At which biaxial strain in the (0001) plane does the density of TiTaC2 (R-3m) reach 9.74 g/cm³, within 0.01 g/cm³? SevenNet-0 calculations in SevenNet 0.13.0 answer this. The set of possible settings consists of -0.5, 0, +0.5 and +1 % and nothing in between.

A first run at 0 % returns 9.79 g/cm³. The current result is too high. We use the fact that stretching a crystal usually lowers its density and choose +0.5 % as the next setting. This run gives 9.74 g/cm³. This matches the target 9.74 g/cm³ within the tolerance, so no further run is needed. The search uses two runs.